For Hf3Si3N8 (C2), the question is what pressure gives a band gap of 1.859 eV, within 0.007 eV. Runs at different settings were calculated in CP2K 2026.2 with PBE. A separate method, r2SCAN, was used to relax the crystal structures before these calculations were made. Calculations can only be carried out at the following settings: 0, 5, 10 and 20 GPa.

The search starts at 20 GPa, where the result is 1.713 eV. Since the first result was too low and it came from the setting at the very end of the range, the search had to move in the only direction left. This led to 5 GPa, which gave 1.804 eV. A straight line through the last two runs reaches the target at about −4.1 GPa. The nearest setting available is 0 GPa, which gives 1.859 eV. With 1.859 eV at 0 GPa, the target is met, and the search ends after three runs.